There are 10 crystals that contain lead to choose from, and the goal is a maximum zone-centre phonon frequency without LO shift of 682.3 cm⁻¹ within 20.0 cm⁻¹. Candidates are calculated in turn with MACE-MPA-0 in MACE 0.3.16.

Here is the mean nearest-neighbour distance of each candidate, taken from earlier calculations:

```
candidate,structure,mean nearest-neighbour distance (Å)
InPbI3,Cmcm,3.3175
HfSiGePbO8,P2,1.9002
YTaPb2O6,Pmm2,2.0797
BaCa2PbO,P4/mmm,2.7628
RuPbO3,cubic perovskite,2.1679
MgAl4PbO8,F-43m,1.9853
Ag2GePbSe4,I-4,2.5602
Ba2Ti3PbO9,P4/mmm,2.1651
MgPbS2,R-3m,2.7509
SnPbB2O6,R-3,1.5766
```

In earlier results for crystals that contain lead, the mean nearest-neighbour distance and the maximum zone-centre phonon frequency without LO shift mostly move in opposite directions. A larger mean nearest-neighbour distance therefore points to a lower maximum zone-centre phonon frequency without LO shift, and that guides the choice. I started with MgPbS2 and got a maximum zone-centre phonon frequency without LO shift of 258.9 cm⁻¹. To bring the value up, the next candidate has a smaller mean nearest-neighbour distance: YTaPb2O6 (2.0797 Å). The result is 769.7 cm⁻¹. A straight line through the last two results puts the target at a mean nearest-neighbour distance of about 2.1945 Å. Of the remaining candidates, RuPbO3 comes closest with 2.1679 Å, and it gives 494.4 cm⁻¹. Too low. The next candidate is Ba2Ti3PbO9, whose mean nearest-neighbour distance is smaller at 2.1651 Å, and it gives 687.9 cm⁻¹. That result is within the tolerance of the target, so this is the crystal the search was after.